# Screening crystals that contain silicon for a specified minimum direct gap

The question in this section is which of 10 crystals that contain silicon has a minimum direct gap of 0.83 eV, to within 0.20 eV. The minimum direct gap was calculated one candidate at a time with SCAN in GPAW 26.7.0. The geometries come from an earlier relaxation with r2SCAN.

For each candidate, the known mean atomic mass is shown in the table below.

| candidate | mean atomic mass (u) |
|---|---|
| Si2GeO6 (C2) | 24.98 |
| Hf2Si2SO7 (Cm) | 46.43 |
| SiSn3C4 (P-43m) | 54.03 |
| HfSi2C3 (P3m1) | 45.12 |
| SiSn (zinc blende) | 73.40 |
| Si3CO8 (Fmm2) | 18.69 |
| SiGe (zinc blende) | 50.36 |
| LuTaSiGeO8 (I-4m2) | 48.72 |
| HfSiC2 (P3m1) | 57.65 |
| TaAlSiGeO8 (I-4m2) | 36.39 |

For crystals that contain silicon, earlier results suggest that a higher mean atomic mass usually goes with a smaller minimum direct gap. This trend helped to decide which candidate to try next.

1. The calculation for SiSn3C4, the first candidate, gives 1.99 eV.
2. The value is above the target, so the next candidate has a higher mean atomic mass. This is HfSiC2 (57.65 u), which gives 1.53 eV.
3. As this is too high, a crystal with a higher mean atomic mass was needed, and SiSn, at 73.40 u, gives 0.87 eV.

This lies close enough to the target of 0.83 eV, so the search ended with this crystal after three runs.